# Finding the biaxial strain in the (111) plane that gives HfN (rock salt) a chosen mean nearest-neighbour distance

The question is which biaxial strain in the (111) plane brings the mean nearest-neighbour distance of HfN (rock salt) to 2.279 Å, within 0.002 Å. Calculations with PBEsol in VASP answer it. Runs are possible only at 0, +1.2, +2.4 and +3.6 %.

Run one is at 0 %. It gives 2.245 Å. The value so far is too low. It is known that stretching a crystal usually moves its atoms apart. This points to +2.4 %. The run there gave 2.266 Å.

Fitting a straight line to the last two points puts the target at about +3.9 %. The run at +3.6 %, the nearest option, gives 2.278 Å. This is close enough to 2.279 Å. The search is complete.

The runs are collected below. They are listed in the order they were carried out.

| strain (%) | mean nearest-neighbour distance (Å) |
|---|---|
| 0 | 2.245 |
| 2.4 | 2.266 |
| 3.6 | 2.278 |